Task: find which of 13 crystals that contain silicon has a band gap of 1.151 eV, within 0.070 eV. Band gap is calculated one candidate at a time with AM05 in VASP 6.6.1. Crystal structures were relaxed beforehand with PBEsol.

Candidates and their mean atomic mass, known beforehand:

```
candidate     structure  mean atomic mass (u)
TiSiO4             Cmmm                  23.3
SiO2             P3_221                  20.0
HfSiC2           P6_3mc                  57.6
SiSn3O8            C2/m                  42.7
Fe3Ni6Si2Ge       P-3m1                  54.0
Si7PbC8             R3m                  31.2
HfTiSi2          P2_1/m                  70.6
NbCrSiC             R3m                  46.2
TiSiC2             P3m1                  25.0
ZrHf2Si2GeN8         C2                  49.2
ZrSiC2             P3m1                  35.8
ZrSi               Pnma                  59.7
TaSiC2           P6_3mc                  58.3
```

The choice is guided by earlier results for crystals that contain silicon: where the mean atomic mass is higher, the band gap is mostly smaller.

The first candidate is Si7PbC8, with a band gap of 0.000 eV. To raise the value, SiO2 (mean atomic mass 20.0 u, so lower) is tried: 5.904 eV. A straight-line estimate gives a mean atomic mass of about 29.0 u. Of the remaining candidates, TiSiC2 at 25.0 u is nearest. Result: 1.125 eV. This is close enough to 1.151 eV. The crystal sought has been found after three runs.